We searched for the share of Zr replaced by Hf that brings the Poisson's ratio of ScZr3N (Cmcm) to 0.261 within 0.001, using PET-OMat-S in UPET. Runs are available only at 0, 33.3, 66.7, 83.3 and 100 %.

First result: 0.257, at 83.3 %.

This falls short of the target, but a single run cannot show the direction. At 66.7 %, the second run yields 0.260. That matches 0.261 within tolerance, so the search stops here, after two runs.